For ZrCu (CsCl type), we search for the biaxial strain in the (111) plane that gives a density of 7.526 g/cm³ within 0.010 g/cm³. The runs use PBEsol in Quantum ESPRESSO 7.5. Calculations are available only at -1, 0, +1 and +2 %.

We start at 0 %. This gives 7.682 g/cm³.

The value so far is too high. Since stretching a crystal usually lowers its density, the next run uses +2 %. It gives 7.529 g/cm³.

It matches the target of 7.526 g/cm³ within the tolerance. No further runs are needed.